### Locating the biaxial strain in the (010) plane at which KPH2SO3 (Cm) reaches a set volume per atom

Using VASP with PBEsol, we vary the biaxial strain in the (010) plane for KPH2SO3 (Cm) until its volume per atom comes to 14.28 Å³, within 0.02 Å³. The setting can take the values -0.5, 0, +0.5 and +1 %, and runs at intermediate settings are not possible.

We start at 0 % and obtain 14.14 Å³. So far the result is too low. It is known that stretching a crystal usually gives it more volume. This points to +0.5 % as the next setting, which yields 14.24 Å³. Since the last step fell short, we go on to +1 %, which returns 14.34 Å³. Neither +0.5 % nor +1 % meets the tolerance, although the target of 14.28 Å³ lies between their results and the two settings are neighbours. The closest result is 14.24 Å³, from +0.5 %. Drawing a straight line between both results gives about +0.70 % for the target.